The task is to find the biaxial strain in the (001) plane at which ZrNbP (Pnma) has an in-plane stress of 7.12 GPa. A deviation of 0.70 GPa is allowed. Each run is a calculation with PET-MAD-S 1.6, done in UPET. The allowed settings are -2.4, -1.2, +1.2 and +2.4 %. We cannot run a calculation at any other setting.

The first run is at -2.4 %. It gives -8.27 GPa. We have a value that is too low. It is known that more stretching needs more tensile stress. This points to +1.2 % as the next setting. That run gives 3.48 GPa. A straight line through the last two runs reaches the target at about +2.3 %. The nearest setting available is +2.4 %. It gives 6.66 GPa. This is within the tolerance, so the search ends.

We now collect the runs in one table. They appear in the order in which they were made.

| strain (%) | in-plane stress (GPa) |
|---|---|
| -2.4 | -8.27 |
| 1.2 | 3.48 |
| 2.4 | 6.66 |